One at a time, candidates from 14 films with (100) faces are calculated with r2SCAN in the unnamed code until one shows an ionisation energy of 4.0 eV, within 0.2 eV.

From earlier calculations, the mean nearest-neighbour distances of the candidates are as follows.

| candidate | crystal structure | film | mean nearest-neighbour distance (Å) |
|---|---|---|---|
| SrZnO2(100) | Pnma | 8.7 Å | 2.03 |
| CO2(100) | P4_12_12 | 8.0 Å | 1.30 |
| Ga5AsP3N(100) | Imm2 | 7.5 Å | 2.22 |
| LaBiTeO2(100) | I4mm | 6.1 Å | 2.45 |
| GaCuO2(100) | Pna2_1 | 13.3 Å | 1.85 |
| CdAg2SiS4(100) | I-42m | 11.0 Å | 2.25 |
| Zn4CdTe4Se(100) | Imm2 | 4.3 Å | 2.52 |
| Ba2SrS3(100) | Immm | 11.0 Å | 3.02 |
| MgAg2GeTe4(100) | I-42m | 9.5 Å | 2.63 |
| Ba2ZrO4(100) | I4/mmm | 8.3 Å | 2.22 |
| WO3(100) | P4/ncc | 10.5 Å | 1.78 |
| Li2GeO3(100) | Cmc2_1 | 14.5 Å | 1.79 |
| Zn4BeTe2Se3(100) | Imm2 | 6.1 Å | 2.41 |
| MgTaNbO6(100) | P-42_1m | 9.5 Å | 1.91 |

For films with (100) faces, previous results indicate that the ionisation energy is mostly lower where the mean nearest-neighbour distance is larger. The search uses this to select candidates.

1. For Zn4CdTe4Se(100), the first candidate, the calculated ionisation energy is 5.7 eV.
2. To bring the value down, a crystal with a larger mean nearest-neighbour distance is needed. Ba2SrS3(100), with 3.02 Å, gives 3.9 eV.

This crystal meets the target, and the search ends after two runs.